Using PBEsol in GPAW, we look for the pressure at which ZnAu (CsCl type) has a density of 14.57 g/cm³, give or take 0.06 g/cm³. The settings we can compute are limited to 0, 5, 10 and 15 GPa.

At 10 GPa, the first run gives 15.01 g/cm³.

With the value too high at this point, the physics helps: pressure raises the density. Following that, the next setting is 5 GPa, which gave 14.61 g/cm³. This meets the target of 14.57 g/cm³ within the tolerance, so no further runs are needed.